# Search over biaxial strain in the (001) plane for a target volume per atom in VPO4 (Cmcm)

To find the biaxial strain in the (001) plane at which the volume per atom of VPO4 (Cmcm) comes to 10.571 Å³ within 0.010 Å³, we ran r2SCAN calculations in VASP. The possible settings were -2.25, -1.5, -0.75 and 0 %, and runs were restricted to these.

Starting at 0 %, we obtained 10.754 Å³. Because stretching a crystal usually gives it more volume and the last result was too high, the next setting followed directly: -1.5 %. Its run gave 10.575 Å³. This was close enough to 10.571 Å³, which ended the search after two runs.